Calculations with r2SCAN in GPAW are used to find the strain along [100] under uniaxial stress at which the minimum direct gap of AlInP2 (P-4m2) comes to 2.123 eV, within 0.010 eV. Calculations can be run only at the settings -3.6, -2.4, -1.2 and 0 %, so the answer has to be taken from among these values.

A first run is made at −3.6 %. It gives 1.924 eV. A result below the target from the first run, made at an extreme setting, leaves only one side of the range to explore. The search therefore moves to −1.2 %, where the value is 2.078 eV.

A straight line through the last two runs reaches the target at about −0.5 %. The nearest available setting is 0 %, which gives 2.124 eV. This meets the target of 2.123 eV within the tolerance, and no further runs are needed.